The aim is the pressure at which NiPdSiGe (Pmm2) has a lattice parameter a of 3.305 Å, within 0.003 Å. Runs with PET-OMat-S in UPET 0.3.1 are used to find it. Runs are available only at 0, 1.5, 3 and 4.5 GPa.

At 0 GPa, the first result is 3.327 Å. It is known that pressure usually shortens the lattice parameters. The value so far being too high, 3 GPa was chosen next and gave 3.299 Å. The target lies between the results at 0 GPa and 3 GPa, so the next run is at 1.5 GPa. It gives 3.313 Å. Between the adjacent settings 1.5 GPa and 3 GPa, the result passes the target of 3.305 Å. Both values miss the tolerance. The best available is 3 GPa, giving 3.299 Å. Interpolating linearly, the target would be reached at about 2.4 GPa.